The task is to find which of 13 crystals of four elements comes to a longitudinal speed of sound of 5.5 km/s, allowing 0.2 km/s. The candidates are calculated with PET-MAD-S 1.6 in UPET, one at a time.

From previous calculations, the mean nearest-neighbour distance is known for all of the candidates. These values are collected in the table.

```
candidate           mean nearest-neighbour distance (Å)
Hg3SnTe2Se2 (Pmmm)                               2.9646
Al5InSb5As (Pm)                                  2.6151
InCuAgSn (Pm)                                    2.7170
Zr2TiNbN4 (P-6m2)                                2.2098
W2Mo2Si5Ge3 (Pm)                                 2.5869
Sr2Li2AsP (Pmm2)                                 2.7474
Al3B2As3P2 (Imm2)                                2.2310
HfNb3Si2Ge2 (Pm)                                 2.5499
TiNbCN (Cm)                                      2.1492
NaLiBrCl (R3m)                                   2.7102
CdHgSeS (P222)                                   2.5907
AlIn4As2P3 (R3m)                                 2.5179
ZnCdSi2As4 (I-4)                                 2.4110
```

Among crystals of four elements, the longitudinal speed of sound has mostly been found to decrease as the mean nearest-neighbour distance becomes larger in earlier results, so this helped decide which candidate to try next.

For the first candidate, Zr2TiNbN4, the calculated longitudinal speed of sound is 8.2 km/s.

Since the result is above the target, a crystal with a larger mean nearest-neighbour distance is chosen next. This is HfNb3Si2Ge2, whose mean nearest-neighbour distance is 2.5499 Å, and it gives 5.6 km/s.

This result is close enough to the target of 5.5 km/s, so the search ends with this crystal after two runs.